Which share of S replaced by Se gives LiGaS2 (I-42d) the required formation energy

HSE06 calculations in the unnamed plane-wave code locate the share of S replaced by Se that gives LiGaS2 (I-42d) a formation energy of -1.0704 eV/atom, within 0.0060 eV/atom. The available runs cover 0, 25, 50, 75 and 100 % and no settings in between.

A first calculation at 0 % returns -1.1643 eV/atom. The first run takes the outermost setting and undershoots the target. With settings available on one side only, 50 % comes next and produces -1.0996 eV/atom.

The straight line through the two latest runs hits the target at about 73 %. We take 75 %, the nearest setting, and obtain -1.0721 eV/atom. The result lies within the tolerance, which ends the search after three runs.